At which strain along [111] under uniaxial stress does the electronic permittivity of SiC (zinc blende) come to 6.932, within 0.006? This is determined with PBE in Quantum ESPRESSO 7.5. Runs exist for -3, -1.5, 0, +1.5 and +3 % and for no other setting.

A first run at 0 % gives 6.980. This is too high, and one run does not show which way to go, so a second run is made at +3 %. It gives 7.074. From a straight line through the last two results, the target lies at about -1.5 %. We run at -1.5 %, the nearest setting available, and obtain 6.951. The last step went the right way but not far enough, so the next run is at -3 %, further on. It gives 6.936. The result matches the target of 6.932 within tolerance, and no further runs are needed.